For GaIn2Se3 (single layer), the strain along a shortest lattice vector under uniaxial stress is varied until the electron affinity comes to 4.185 eV within 0.005 eV. Runs use VASP with PBEsol. Runs are possible only at -1, -0.5, 0, +0.5 and +1 %.

Starting at −0.5 %, the result is 4.208 eV. This is too high, and one run does not show which way to go, so a second run is made at 0 %. It gives 4.232 eV. From a straight line through the last two results, the target lies near −0.98 %. At −1 %, the closest available setting, the result is 4.186 eV. The result lies within the tolerance of the target, and the search stops after three runs.